We search 12 crystals of space group R3m for an effective hole mass of 0.575 mₑ, within 0.030 mₑ. One candidate is calculated at a time, with PBE in VASP. The structures used here come from an earlier relaxation with PBEsol.

Below is the minimum direct gap for each candidate. These values come from earlier calculations.

| candidate | minimum direct gap (eV) |
|---|---|
| Mg2Zn2CdS5 | 1.84 |
| GePb4Te4Se | 0.51 |
| ZrHf2N4 | 0.94 |
| AlInTeC | 0.55 |
| AlB4N5 | 3.85 |
| ZnPbTe2 | 1.47 |
| ZrTiSn2O6 | 2.25 |
| Hf2NiPtGe2 | 1.29 |
| AgBiTeSe | 0.92 |
| ScBN2 | 2.63 |
| HfTiPb2O6 | 2.76 |
| TiSnPb2O6 | 2.73 |

In earlier results for crystals of space group R3m, the minimum direct gap and the effective hole mass mostly rise together. A larger minimum direct gap points to a larger effective hole mass. This guides the search. The search begins with AlInTeC, which gives 0.184 mₑ. The result is below the target. Next is Hf2NiPtGe2, whose minimum direct gap is larger, at 1.29 eV. It gives 0.556 mₑ. This crystal is the match. The search took two runs.